**Finding a target effective electron mass among crystals that contain bismuth**

The task is to find, among 9 crystals that contain bismuth, a crystal whose effective electron mass is 0.327 mₑ within 0.020 mₑ. I run HSE06 in the unnamed code for one candidate after another. Before starting, I list the minimum direct gap of the candidates, which earlier calculations have already provided.

| candidate | minimum direct gap (eV) |
|---|---|
| BiFeO3 (R3c) | 3.567 |
| Sr2ScBiO6 (R-3) | 3.966 |
| CuBiO2 (R-3m) | 2.993 |
| Ca2ScBiO6 (R-3) | 4.275 |
| MgBi2O6 (C2/m) | 1.579 |
| ZnBiAsSe (R3m) | 0.635 |
| YBiSeO2 (Cmcm) | 2.835 |
| LuBiO4 (I4_1/a) | 2.526 |
| Ba2Na4SrCaBi4 (C2/m) | 0.508 |

For crystals that contain bismuth, a larger minimum direct gap has mostly gone with a larger effective electron mass in earlier results, and this guides my choice.

My first calculation is for Ba2Na4SrCaBi4, which gives 0.061 mₑ.

I need a higher value, so I go to a crystal with a larger minimum direct gap. For MgBi2O6, with 1.579 eV, I get 0.265 mₑ.

Since the value is too low, I move to LuBiO4, whose minimum direct gap is larger at 2.526 eV. The result is 0.333 mₑ.

This is the crystal I was after, which ends the search.